# Finding the biaxial strain in the (001) plane that gives ZrGeO4 (I4_1/a) a chosen minimum direct gap

We seek the biaxial strain in the (001) plane at which ZrGeO4 (I4_1/a) has a minimum direct gap of 3.4 eV, to within 0.1 eV, and we use LDA in GPAW with local orbitals to find it. A relaxation with r2SCAN precedes these calculations and fixes the crystal structures. The calculations cover only the settings 0, +1.5, +3 and +4.5 %.

At 0 %, the starting point, the calculation yields 3.9 eV.
With the first run at the outermost setting and its value too high, all remaining settings lie on a single side. The calculation therefore continues with +3 %, which yields 3.4 eV.
Here the result reaches the target of 3.4 eV within the tolerance, and the search ends.